Determination of the pressure that yields a prescribed density in GeSe (rock salt)

The pressure at which the density of GeSe (rock salt) reaches 5.645 g/cm³, within 0.010 g/cm³, is sought here by calculations with PBE in Quantum ESPRESSO. The settings considered here are restricted to 0, 1, 2 and 3 GPa.

A first calculation at 0 GPa gives 5.555 g/cm³.
It is known that pressure raises the density. With the current value too low, the calculation was therefore repeated at 1 GPa, which yielded 5.649 g/cm³.
This lies within the tolerance, and the search was concluded after two runs.